Among 10 crystals of space group Pmmm, we look for a density of states at the Fermi level of 1.23 states/eV per atom, with a tolerance of 0.04 states/eV per atom. The density of states at the Fermi level is calculated with PBE in Quantum ESPRESSO, one crystal after another.

Each candidate's mean atomic mass is available in advance, as listed below.

| candidate | mean atomic mass (u) |
|---|---|
| TaInB4 | 56.50 |
| ZnAlCuP2 | 43.57 |
| MnCo4Pd2Pt | 87.32 |
| TaAlB4 | 41.86 |
| TaGaB4 | 48.99 |
| ZnAlCuSb2 | 79.89 |
| TaZnB4 | 48.26 |
| GaNi2Cu2Ag3 | 79.73 |
| ZnAlCuBi2 | 114.77 |
| MnNi4Pd2Pt | 87.20 |

Among crystals of space group Pmmm, a higher mean atomic mass has in earlier results mostly gone with a higher density of states at the Fermi level, and we use this to pick the next candidate.

1. For TaAlB4, the first candidate, the density of states at the Fermi level is 0.21 states/eV per atom.
2. Too low, so we pick a higher mean atomic mass. For MnCo4Pd2Pt, with 87.32 u, we get 1.20 states/eV per atom.

The search ends here, since this crystal is the one sought.